## Finding the strain along [11-20] under uniaxial stress that gives Zn2SeS (P3m1) the required minimum direct gap

We want the strain along [11-20] under uniaxial stress at which Zn2SeS (P3m1) has a minimum direct gap of 1.429 eV, to within 0.008 eV. The runs below use revTPSS in VASP. Keep in mind that the geometries come from an earlier relaxation with PBE. Only the settings 0, +1.5, +3 and +4.5 % can be used here, so any value in between has to be judged from these runs.

We start at 0 %. This gives 1.587 eV.

Starting from an extreme setting, the first result was too high. Settings on that side are exhausted by definition, so we move inward to +3 %. The result there is 1.484 eV.

Drawing a straight line through the last two results, the target falls at about +4.6 %. The nearest setting we can use is +4.5 %. It gives 1.434 eV.

That result is close enough to the target, and the search ends.